### Strain along [100] under uniaxial stress needed for a given volume per atom in W3MoO12 (Pmmm)

At what strain along [100] under uniaxial stress is the volume per atom of W3MoO12 (Pmmm) equal to 14.033 Å³, within 0.010 Å³? PBE calculations in GPAW give the answer. Calculations can be done at -1, -0.5, 0, +0.5 and +1 % and at no other setting.

The search starts at 0 %, with a result of 13.979 Å³. So far the result is too low. Because stretching a crystal usually gives it more volume, the search moves to +1 %, which gives 14.100 Å³. By a straight line through the last two points, the target lies at about +0.45 %. +0.5 % is the nearest setting and gives 14.039 Å³. This meets the target of 14.033 Å³: +0.5 % gives 14.039 Å³.